Of 11 crystals of space group R-3m, the one whose formation energy equals -2.1490 eV/atom to within 0.0500 eV/atom is to be identified. Calculations are done singly, with r2SCAN using the unnamed code.

The following table gives the known mean atomic mass of each candidate.

| candidate | mean atomic mass (u) |
|---|---|
| MgGa2As2 | 63 |
| CdAg2 | 109 |
| InAuSn | 144 |
| Na4HgSb2 | 77 |
| SnPb | 163 |
| W3N2 | 116 |
| AlAgO2 | 42 |
| NaZn4Sb2 | 75 |
| Sc4GaPt3 | 104 |
| Ag3Au2 | 144 |
| AgAsSe2 | 85 |

Among crystals of space group R-3m, a higher mean atomic mass has in earlier results mostly gone with a higher formation energy, and the selection is made accordingly. Starting with Ag3Au2, the result was -0.0466 eV/atom. The result exceeds the target. The next candidate is therefore AlAgO2, whose mean atomic mass is lower at 42 u. Its result was -2.1838 eV/atom. With a result of -2.1838 eV/atom, AlAgO2 lies within the tolerance. In total, two runs were needed.